**Determination of the share of Nb replaced by Ta at which Nb4CN (P2_1/m) attains a prescribed density**

The task is to find the share of Nb replaced by Ta at which the density of Nb4CN (P2_1/m) reaches 12.59 g/cm³, within 0.40 g/cm³. This is answered by calculations with PBEsol in the unnamed code. Calculations can be carried out only at the following settings: 0, 12.5, 62.5, 87.5 and 100 %.

A first run is made at 0 %. It gives 8.07 g/cm³. The first run, at the extreme setting, gave a value that was too low, which leaves only one direction open. The run at 12.5 % comes next and yields 8.99 g/cm³.

The straight line through the two most recent results meets the target at roughly 61 %. At 62.5 %, the nearest setting available, the result is 12.67 g/cm³. The target is thus met within the tolerance, and the search concludes after three runs.